## Searching crystals of space group C2/m for a target formation energy

We have 13 crystals of space group C2/m and want one whose formation energy is -2.9648 eV/atom, give or take 0.1000 eV/atom. The formation energy is calculated with PBEsol in GPAW 26.7.0, one candidate at a time.

Earlier calculations already give the mean nearest-neighbour distance of each candidate, listed below.

\begin{tabular}{lr}
\hline
candidate & mean nearest-neighbour distance (Å) \\
\hline
NaLiY2Se4 & 2.845 \\
TaMnSi2Pb2 & 2.697 \\
WMoSi4 & 2.595 \\
SiSn3O8 & 1.905 \\
Al4Ni3 & 2.396 \\
Zr2Hf2CuAu & 2.872 \\
TaFeO4 & 1.913 \\
NbAlO4 & 1.859 \\
W3Mo2Si10 & 2.593 \\
Ta2NbMoC4 & 2.191 \\
BiSbTe2Se2 & 2.702 \\
Li8AlGaIn4As2 & 2.714 \\
Al4SiO8 & 1.777 \\
\hline
\end{tabular}

Earlier results for crystals of space group C2/m show that those with a larger mean nearest-neighbour distance mostly have a higher formation energy. We use this to guide the choice.

The first candidate is TaMnSi2Pb2, and it gives 0.3092 eV/atom.

That is too high, so we moved to a crystal with a smaller mean nearest-neighbour distance: Al4SiO8, at 1.777 Å. It gives -2.9476 eV/atom.

This crystal meets the target of -2.9648 eV/atom, which completes the search.